**Setting the lattice parameter c of KAlTeS (Pmm2) by pressure**

The aim is to find the pressure at which KAlTeS (Pmm2) has a lattice parameter c of 7.589 Å to within 0.008 Å, using PBEsol in GPAW. We can carry out calculations at 0, 1.5, 3 and 4.5 GPa, and at no other settings.

The run at 0 GPa comes out at 7.718 Å.

The value so far is too high. Since pressure usually shortens the lattice parameters, the next run uses 1.5 GPa, which gives 7.647 Å.

Drawing a straight line through the last two results suggests about 2.7 GPa. The nearest setting we can use is 3 GPa, giving 7.594 Å.

Close enough to 7.589 Å, so the search is complete.

All runs are collected in the following table, in the order in which they were performed.

| pressure (GPa) | c (Å) |
|---|---|
| 0 | 7.718 |
| 1.5 | 7.647 |
| 3 | 7.594 |